Wanted is the pressure at which the Young's modulus of PbTe (rock salt) comes to 78.8 GPa, give or take 0.5 GPa. The answer comes from calculations with PBEsol in VASP 6.6.1. Results can be obtained at 0, 1, 2 and 3 GPa only.

At 1 GPa, the first calculation gives 72.0 GPa. This is below the target. To learn which way to go, a second run is made at 3 GPa. It gives 79.1 GPa. This meets the target of 78.8 GPa. The search took two runs. Interpolated between the runs, the setting for exactly 78.8 GPa is about 2.92 GPa.